I want to know at which biaxial strain in its plane the effective hole mass of Sn4TeSe3 (single layer) reaches 0.204 mₑ, within 0.005 mₑ. I answer this with SCAN+rVV10 calculations in VASP. I used structures relaxed with HSE06 as input for these calculations. The available runs cover 0, +0.75, +1.5 and +2.25 % and nothing in between.

Starting at 0 %, I obtain 0.177 mₑ.

My first run used a setting at one end of the available range, and the value came out too low. That left only the settings on one side. I ran +0.75 % next, and it gave 0.205 mₑ. That is close enough, so no further runs were needed.